### Which biaxial strain in the (001) plane gives MnCoNiPt (Imma) the density of states near the Fermi level we want

So for MnCoNiPt (Imma), we're looking for the biaxial strain in the (001) plane where the density of states near the Fermi level comes out at 1.24 states/eV per atom, within 0.01 states/eV per atom. The runs are WC, done in FLEUR. The structures weren't relaxed with the same method. That was done beforehand with PBEsol. Runs are possible at -3, -2, -1 and 0 %. That's the full list.

Let's begin at 0 %. We get 1.27 states/eV per atom. The first run used the extreme setting. Its value came out too high. That leaves one direction. We try −1 % and get 1.24 states/eV per atom. That is inside the tolerance. We end the search after two runs.